Suppose we need an effective electron mass of 0.55 mₑ, within 0.02 mₑ, and have 11 crystals of three elements to choose from. Using r2SCAN in VASP 6.6.1, we calculate the effective electron mass of one candidate after another.

Here is the band gap of each candidate, as found in earlier calculations.

| candidate | band gap (eV) |
|---|---|
| Ga3In2N5 (R3m) | 0.51 |
| MgGeO3 (R32) | 3.81 |
| ZnCd2S3 (I-4m2) | 1.76 |
| HfCdN2 (I4_1/amd) | 1.02 |
| Cd3Se2S (Cm) | 1.16 |
| Pb4Se3S (P-6m2) | 1.46 |
| Lu2MgO4 (I4/mmm) | 3.90 |
| Zr2Pb3O7 (I4/mmm) | 2.47 |
| NbRhPb (half-Heusler) | 1.01 |
| Si3SnO8 (P-4m2) | 4.30 |
| Zn8Se3S5 (P3m1) | 2.03 |

For crystals of three elements, earlier results suggest that the effective electron mass is mostly larger when the band gap is larger. We let this guide the search. The calculation for MgGeO3, the first candidate, gives 0.33 mₑ. Too low. We pick a crystal with a larger band gap, Si3SnO8 (4.30 eV), and get 0.75 mₑ. A linear estimate from the last two results points to a band gap near 4.07 eV. The closest remaining candidate is Lu2MgO4, at 3.90 eV, which gives 0.51 mₑ. After three runs, we stop. The results and the search rule point to a band gap between 3.90 eV and 4.30 eV for the wanted crystal. No candidate left untried has a value there. The nearest we found was 0.51 mₑ, for Lu2MgO4.